At which biaxial strain in the (0001) plane does the minimum direct gap of HfSeS (P3m1) come to 1.452 eV, within 0.005 eV? This is determined from LDA calculations carried out in ABINIT. Prior to these calculations, all structures were relaxed with PBE+D3(BJ). Calculations can be carried out only at -1, -0.5, 0, +0.5 and +1 %.

A first calculation at +1 % gives 1.476 eV. The search began at an extreme of the available settings. The value obtained there was too high, which leaves only settings on one side. Of these, 0 % is taken next and gives 1.449 eV. Since this is within the tolerance, the search terminates here, having required two runs.